## Control of the biaxial strain in the (001) plane to set the mean nearest-neighbour distance of TaWN2 (Pmm2)

We determine the biaxial strain in the (001) plane at which the mean nearest-neighbour distance of TaWN2 (Pmm2) reaches 2.1851 Å within 0.0010 Å, using MACE-MPA-0 calculations in MACE. Calculations are available only at the following settings: -1.5, -0.75, 0, +0.75 and +1.5 %.

The first setting, 0 %, yields 2.1799 Å. The result so far is too low. Given that stretching a crystal usually moves its atoms apart, +0.75 % is chosen next and yields 2.1854 Å. Result: +0.75 %, giving 2.1854 Å (target 2.1851 Å). Total: two runs. An interpolated value of about +0.709 % corresponds to exactly 2.1851 Å.